Among 14 crystals of space group Cm, we look for a mean nearest-neighbour distance of 2.50 Å within 0.03 Å. Candidates are run one after another with r2SCAN+D4 in the unnamed plane-wave code.

Known values of mean atomic mass for all candidates:

| candidate | mean atomic mass (u) |
|---|---|
| Cd3Hg3Te3Se2S | 125.98 |
| Al2InBi2As | 110.28 |
| In4SbAs3 | 100.73 |
| Ga3Tl3TeSe5 | 112.06 |
| Al5Ga3As4P4 | 47.98 |
| AlGa3O6 | 33.21 |
| Al2InSb2As | 81.20 |
| CuAgSi4P6 | 39.13 |
| AlGa2InO6 | 37.72 |
| ZnGaCuS3 | 49.14 |
| CdBrCl | 75.92 |
| AlGa2Cd3Bi3Te3 | 126.12 |
| Al3Tl3TeSe5 | 101.38 |
| AlIn3O6 | 46.74 |

For crystals of space group Cm, earlier results mostly pair a higher mean atomic mass with a larger mean nearest-neighbour distance. Candidates are picked with this in mind.

For Al2InBi2As, the first candidate, the result is 2.60 Å.

Too high. Moving to a lower mean atomic mass, we try Al3Tl3TeSe5 (101.38 u) and get 2.50 Å.

That matches the target of 2.50 Å, and the search among crystals stops here.